The task is to find the biaxial strain in the (111) plane at which Al2Cu (antifluorite) has a density of 3.989 g/cm³, within 0.004 g/cm³. The runs use PBE in GPAW. The calculations can be done at -0.5, 0, +0.5 and +1 % and at no other setting.

The search begins at 0 %, with a result of 4.015 g/cm³.

Because stretching a crystal usually lowers its density and the current value is too high, the next setting to try is +1 %. This yields 3.958 g/cm³.

Draw a straight line through the last two results. It meets the target at roughly +0.46 %. Next run: +0.5 %, giving 3.987 g/cm³.

This lies within the tolerance. The search ends.